The volume per atom of Ba2SnPbO6 (P4/mmm) was calculated with UPET at the PET-OMAD-S level for several values of the biaxial strain in the (001) plane, until a value of 14.6 Å³ was reached within 0.1 Å³. The search is limited to the values -3, -1.5, 0, +1.5 and +3 %, at which calculations can be performed.

The first calculation, performed at 0 %, yielded 15.0 Å³.

The value obtained so far was too high. Since stretching a crystal usually gives it more volume, the search moved to -1.5 %, which gave 14.6 Å³. Agreement within the tolerance was thereby reached after two runs, and the search was ended.